The search covers 12 crystals of space group Imma. The goal is a mean nearest-neighbour distance of 2.515 Å within 0.040 Å, calculated for each candidate in turn with SevenNet-l3i5 in SevenNet 0.13.0. The table below lists the mean atomic mass of every candidate, which is already known.

| candidate | mean atomic mass (u) |
|---|---|
| Sn4Se3S | 93.0 |
| ZnAlGaO4 | 32.3 |
| SrHfO3 | 62.8 |
| LaLuCl2O2 | 69.5 |
| HfPbO3 | 86.7 |
| VSbSe4 | 81.4 |
| ScAl2InN4 | 33.7 |
| ScZnAlO4 | 28.8 |
| Al2CuS2O2 | 30.5 |
| K2Mg2SbAs | 53.9 |
| BaZrPb2Se7 | 108.7 |
| Sn3PbSeS3 | 92.3 |

The choice follows a trend from earlier results for crystals of space group Imma. Where the mean atomic mass is higher, the mean nearest-neighbour distance is mostly larger as well.

For BaZrPb2Se7, the first candidate, you obtain 2.846 Å. That is too high, so the next candidate has a lower mean atomic mass: VSbSe4, with 81.4 u. It gives 2.567 Å. The last two points suggest, on a straight line, a mean atomic mass of roughly 76.3 u. Among the remaining crystals LaLuCl2O2 is closest, at 69.5 u. Its result is 2.520 Å. That matches the target of 2.515 Å, and the search ends after three runs.